Search over the biaxial strain in the (0001) plane for a desired mean nearest-neighbour distance of V2C (CdI2 type)

For V2C (CdI2 type), the aim is a mean nearest-neighbour distance of 2.0111 Å within 0.0009 Å. The biaxial strain in the (0001) plane is varied, and each setting is calculated with PBEsol in GPAW. The calculations are restricted to the following settings: 0, +0.75, +1.5 and +2.25 %.

The initial setting is +1.5 %, and it gives 2.0236 Å. With the value too high, the choice of the next setting follows from the fact that stretching a crystal usually moves its atoms apart. Accordingly, +0.75 % is tried next, and it yields 2.0175 Å. Based on a linear estimate through the last two runs, the target should lie at about −0.04 %. At 0 %, the nearest available setting, the result is 2.0115 Å. This is within the tolerance, and the search ends with three runs in total.

For reference, every run from the preceding steps is collected here in chronological order.

```
strain (%)  mean nearest-neighbour distance (Å)
1.5                                      2.0236
0.75                                     2.0175
0                                        2.0115
```